Which of the films that contain tungsten had the wanted surface energy

We looked among 12 films that contain tungsten for one whose surface energy came to 0.464 J/m², within 0.100 J/m², calculating one candidate after another with MACE-MPA-0 in MACE 0.3.16. For each candidate, the mean nearest-neighbour distance was known from previous calculations. These values are collected in the following table.

```
candidate        crystal structure    film  mean nearest-neighbour distance (Å)
NbWB2(010)                    Amm2   9.6 Å                               2.0806
TaW2Si4Ge2(010)                 Cm   9.2 Å                               2.5867
VWSi3Ge(010)                  Amm2   9.0 Å                               2.5317
NbCr2WN2(100)               P4/nmm   7.5 Å                               2.0309
Cu5W(10-10)                 P6_322   7.7 Å                               2.5311
W2Mo5(001)                    C2/m  10.3 Å                               2.6428
NbWSi4(010)                 P2_1/m   9.1 Å                               2.5630
CuWO4(010)                    P2/c  16.6 Å                               1.8935
SrWO4(001)                  I4_1/a   8.9 Å                               1.9488
W3Mo(0001)                    R-3m   5.5 Å                               2.6063
WMo(010)                      Cmmm  13.5 Å                               2.7103
TiW4(100)                     C2/m  12.8 Å                               2.7033
```

The choice of candidates drew on a pattern seen earlier in films that contain tungsten: where the mean nearest-neighbour distance was larger, the surface energy was mostly higher as well.

1. WMo(010) was calculated first. Its surface energy came to 3.029 J/m².
2. That was too high, so the next candidate had a smaller mean nearest-neighbour distance: SrWO4(001), with 1.9488 Å. It gave 0.481 J/m².

This crystal met the target, and the search ended there.